The biaxial strain in the (010) plane at which YTaO4 (P2_1) reaches a given volume per atom

Goal: the biaxial strain in the (010) plane where YTaO4 (P2_1)'s volume per atom comes to 12.186 Å³, within 0.010 Å³. Calculations are done with CHGNet 0.3.0 in the chgnet package. The available settings are -1, -0.5, 0, +0.5 and +1 %, and no others.

Start at 0 %. The result is 12.339 Å³. The result is too high. Recall that stretching a crystal usually gives it more volume. We therefore try -1 % and get 12.182 Å³.

That is close enough. The search took two runs. By interpolation, the exact value of 12.186 Å³ lies at about -0.975 %.